In this example we want to find the biaxial strain in the (001) plane at which the volume per atom of TiGa (P4/mmm) comes to 15.038 Å³, within 0.040 Å³. We answer this with calculations using r2SCAN in VASP. Only -2.4, -1.2, 0, +1.2 and +2.4 % are available as settings for the runs, and any answer must be chosen from among them.

Our first calculation, at 0 %, yields 15.442 Å³. Because the current value is too high, we need to push it the other way. Here a basic physical fact helps: stretching a crystal usually gives it more volume. Following it, we choose -1.2 % and obtain 15.253 Å³. A straight line through the last two runs reaches the target at about -2.6 %. The nearest setting available is -2.4 %, and it gives 15.054 Å³. The result lies within the tolerance, which means the search is finished. Reaching 15.038 Å³ took three runs.